The question is at which biaxial strain in the (100) plane the density of states near the Fermi level of NbVO4 (Cmmm) reaches 0.543 states/eV per atom, within 0.006 states/eV per atom. Calculations with AM05 in SIESTA 5.4.2 answer it. The calculations start from structures relaxed earlier with PBE. No settings other than -2, -1, 0, +1 and +2 % were accessible to the calculations.

The first run, at +1 %, gives 0.644 states/eV per atom.

The value exceeds the target, and the way to go is not yet known. A run at 0 % gives 0.615 states/eV per atom.

Drawn through the last two runs, a straight line meets the target at about -2.5 %. The next run is at -2 %, the nearest setting, and gives 0.545 states/eV per atom.

This falls within the tolerance, which concludes the search.